Looking among 11 crystals of two elements for a mean nearest-neighbour distance of 3.0499 Å within 0.0200 Å. Mean nearest-neighbour distance is calculated for one candidate at a time, with PBE+D3(BJ) in VASP. Each candidate with its known mean atomic mass:

| candidate | structure | mean atomic mass (u) |
|---|---|---|
| CuSe3 | P4/mmm | 75.1 |
| LiAu | CsCl type | 102.0 |
| AlSb | zinc blende | 74.4 |
| CuTe | Pmmn | 95.6 |
| WO2 | fluorite | 71.9 |
| TeO2 | Pbca | 53.2 |
| Ca2N | R-3m | 31.4 |
| LaAs | rock salt | 106.9 |
| NaGa4 | I4/mmm | 60.4 |
| YF3 | Immm | 36.5 |
| SnS2 | P4_2/nmc | 60.9 |

In earlier results for crystals of two elements, the mean nearest-neighbour distance is mostly larger when the mean atomic mass is higher. This is used to pick candidates. The first candidate, SnS2, gives 2.4278 Å. That is too low, so the next candidate has a higher mean atomic mass: LaAs, with 106.9 u. It gives 3.0607 Å. This is the crystal sought, found after two runs.